### Search over thickness of a film with (110) faces for a target mean nearest-neighbour distance in Cs2PbCl6 (Fm-3m)

The target is a mean nearest-neighbour distance of 2.8146 Å for Cs2PbCl6 (Fm-3m), within 0.0010 Å. To find the thickness of a film with (110) faces that gives it, runs with PBE in GPAW were made. Only the following settings are available for the runs: 3.8, 7.6, 11.5 and 15.3 Å.

The search begins at 3.8 Å, which gives 2.7901 Å.

A value that is too low, from a first run at an extreme setting, leaves settings on one side only. Next in line was 7.6 Å, which gave 2.7969 Å.

Moving further in the same direction, to 15.3 Å, yields 2.8192 Å.

At 11.5 Å, between 7.6 Å and 15.3 Å, where the target is bracketed, the value is 2.8143 Å.

This lies within the tolerance, and the search ends here.